The aim here is to find the biaxial strain in the (0001) plane at which the in-plane stress of Sc2RuBiO6 (R3) reaches -2.5 GPa within 0.3 GPa, using PBE calculations in VASP. Runs are available at -1.5, -0.75, +0.75 and +1.5 % and at no other settings, which means the setting in question can only be one of these.

Starting at +0.75 %, the calculation gives 1.6 GPa. It is known that more stretching needs more tensile stress. With the current value too high, this pointed the search toward -1.5 %, and the run there gave -3.2 GPa. The runs at -1.5 % and +0.75 % fall on either side of the target, and a run at -0.75 %, between them, gives -1.6 GPa. The settings -1.5 % and -0.75 % sit next to each other and their results enclose -2.5 GPa, but both fall outside the tolerance. Of the two, -1.5 % comes closest, at -3.2 GPa. A straight line drawn between the results meets the target at roughly -1.17 %.

For reference, the runs discussed so far are listed below in chronological order.

```
strain (%)  in-plane stress (GPa)
0.75                          1.6
-1.5                         -3.2
-0.75                        -1.6
```